**A search among crystals of space group I-4 for a given band gap: progress report**

Among 11 crystals of space group I-4, we want one with a band gap of 3.57 eV, accepting a deviation of up to 0.10 eV. The candidates are run one by one with PBEsol in VASP. For each candidate, the mean nearest-neighbour distance is known from previous calculations, as listed below.

| candidate | mean nearest-neighbour distance (Å) |
|---|---|
| BaSrCaWO6 | 2.1074 |
| SrCaHfIrO6 | 2.1012 |
| Ba2SiGeN4 | 2.0244 |
| YTi2NbO8 | 1.8941 |
| ZnSi2GeP4 | 2.2862 |
| Li2AlInS4 | 2.3256 |
| ZrHf2TiO8 | 1.9716 |
| Li2BeSnS4 | 2.2217 |
| ZnCdC4S4N4 | 1.4591 |
| ZrSi2GeSe8 | 2.3842 |
| Zn2GeSnP4 | 2.3665 |

We let earlier results guide the search. For crystals of space group I-4, those with a larger mean nearest-neighbour distance have mostly shown a smaller band gap. Our first calculation was for Li2BeSnS4. Its band gap is 2.52 eV. The result is below the target, which points to a crystal with a smaller mean nearest-neighbour distance. Next is Ba2SiGeN4 (2.0244 Å), giving 2.38 eV. Here the rule of thumb fails. Ba2SiGeN4 moves away from the target, so more than the mean nearest-neighbour distance matters. Since the value is too low, we picked YTi2NbO8, which has a smaller mean nearest-neighbour distance of 1.8941 Å. The result is 2.45 eV. Since the value is too low, we picked ZnCdC4S4N4, which has a smaller mean nearest-neighbour distance of 1.4591 Å. The result is 3.55 eV. This crystal is the one we were looking for, so the search stops here.